The question is at which thickness of a film with (110) faces the mean nearest-neighbour distance of AgGaS2 (I-42d) reaches 2.314 Å, within 0.002 Å. I answered it with r2SCAN calculations in VASP 6.6.1. Runs are limited to 6, 8, 10 and 12 Å, and no other settings are available.

Starting at 10 Å, the result is 2.307 Å. That's too low, and from one run there's no telling which way to go, so the second run is at 6 Å. It gives 2.283 Å. The value moved away from the target, so 12 Å, on the other side, is next. The result is 2.314 Å. This one is inside the tolerance, which ends the search.